**Work function among films that contain carbon**

Out of 12 films that contain carbon, which one has a work function of 4.27 eV (within 0.04 eV)? To find out, we calculated the work function for the candidates one after the other, using PBEsol in VASP 6.6.1.

From earlier calculations we already know the mean nearest-neighbour distance for every candidate. These values are shown here:

\begin{tabular}{lrrr}
\hline
candidate & crystal structure & film & mean nearest-neighbour distance (Å) \\
\hline
Ti2WMoC4(010) & C2/m & 6.1 Å & 2.052 \\
TiNbC2(110) & P4/mmm & 8.8 Å & 2.118 \\
Ta2VC3(010) & Immm & 6.5 Å & 2.096 \\
Hf4NbC5(110) & I4/mmm & 9.1 Å & 2.221 \\
NbSi3C4(11-20) & P3m1 & 4.7 Å & 1.850 \\
Si2GeSnC2(100) & I-4m2 & 6.9 Å & 2.008 \\
ZrHf2CN2(10-10) & P-3m1 & 11.2 Å & 2.161 \\
Hf2CN(11-20) & R-3m & 4.8 Å & 2.213 \\
Co2C(100) & Pnnm & 6.4 Å & 1.855 \\
Zr5C2N3(100) & C2/m & 14.6 Å & 2.215 \\
Ta2NbC3(10-10) & P-3m1 & 8.2 Å & 2.079 \\
TaC(11-20) & WC type & 7.6 Å & 2.140 \\
\hline
\end{tabular}

Previous results for films that contain carbon suggest that the mean nearest-neighbour distance and the work function tend to move in opposite directions: a larger mean nearest-neighbour distance mostly means a smaller work function. We let this guide our choice.

First we calculated Si2GeSnC2(100): 4.61 eV. This is too high, so next we tried a crystal with a larger mean nearest-neighbour distance: Ta2NbC3(10-10), whose mean nearest-neighbour distance is 2.079 Å. It gives 4.28 eV. This matches 4.27 eV within the tolerance, so the search is over.